Which of the crystals that contain oxygen has the wanted Young's modulus

The aim is to find, among 13 crystals that contain oxygen, a crystal whose Young's modulus is 202 GPa, to within 6 GPa. Candidates are calculated one after the other using SevenNet-0 in SevenNet.

The table below lists the formation energy of each candidate, taken from earlier calculations.

```
candidate             formation energy (eV/atom)
La2ScAlO6 (C2/m)                          −3.442
HfGeSn2O8 (Cm)                            −2.073
KYHf2O6 (P4/mmm)                          −3.227
SiCO4 (P2_1)                              −1.840
Sr2Ti2P2OF2 (I4/mmm)                      −2.415
NaLiAl2Si4O12 (C2)                        −2.794
Ti2NbSnO8 (Imm2)                          −2.554
TiSiO4 (Fmmm)                             −2.930
Ba3Zr2O7 (I4/mmm)                         −3.166
ScInO3 (P2/m)                             −2.436
MgCdCu2O4 (P3m1)                          −1.102
TiAlO3 (R32)                              −2.924
ZnCd2O3 (P-6m2)                           −1.084
```

Among crystals that contain oxygen, a higher formation energy has mostly gone with a lower Young's modulus in earlier results. That is a useful guide for picking the next candidate. The first crystal calculated is ZnCd2O3. Its Young's modulus is 69 GPa. The value falls short, so the search turns to Ti2NbSnO8, whose formation energy is lower at −2.554 eV/atom. Its result is 205 GPa. So this is the crystal in question, and the search stops after two runs.